Let us ask at what biaxial strain in the (0001) plane the strain normal to the plane of Al2Ge2Te5 (P-3m1) equals 0.9 %, allowing a tolerance of 0.2 %. The answer comes from calculations with rev-vdW-DF2, made in Quantum ESPRESSO 7.5. We are restricted to the settings -2.4, -1.2, +1.2 and +2.4 %, since these are the only ones for which calculations can be run.

At -2.4 %, the starting point, the result is 1.9 %. The value so far is too high. Since a crystal that is stretched in a plane usually gets thinner across it, the next setting lies on the side that corrects this, and it is +1.2 %. It gives -1.0 %. A linear estimate from the last two runs places the target near -1.2 %. We take the nearest available setting, -1.2 %, and obtain 0.9 %. This lies within the tolerance of the target, so the search ends after three runs.